## Screening crystals that contain tellurium by mean nearest-neighbour distance

I wanted to find, among 11 crystals that contain tellurium, one with a mean nearest-neighbour distance of 3.05 Å give or take 0.02 Å. Each candidate was calculated in turn with r2SCAN+rVV10 in the unnamed plane-wave code.

The table below gives the known mean atomic mass of each candidate.

```
candidate           mean atomic mass (u)
CrTe2 (P-3m1)                      102.4
V2W2Te3S5 (Cm)                      84.4
Pb3TeS2 (Cmcm)                     135.6
Sn4Te2SeS (P4/mmm)                 105.1
MoTe2 (P-6m2)                      117.0
HfMoTe2Se2 (P3m1)                  114.6
Bi2Te2Se (R-3m)                    150.4
Mo4Te3Se4S (P3m1)                   92.9
GeBiSbTe4 (R-3m)                   130.5
Ga3InTeSe3 (P3m1)                   86.1
Bi3SbTe3Se3 (Pm)                   136.8
```

Earlier results for crystals that contain tellurium suggest that the mean nearest-neighbour distance is mostly larger when the mean atomic mass is higher. That guided my choice.

For Bi3SbTe3Se3, my first candidate, the mean nearest-neighbour distance is 2.90 Å. To bring the value up, Bi2Te2Se is chosen for its higher mean atomic mass (150.4 u). Result: 3.05 Å. This is the one, and the search ends here.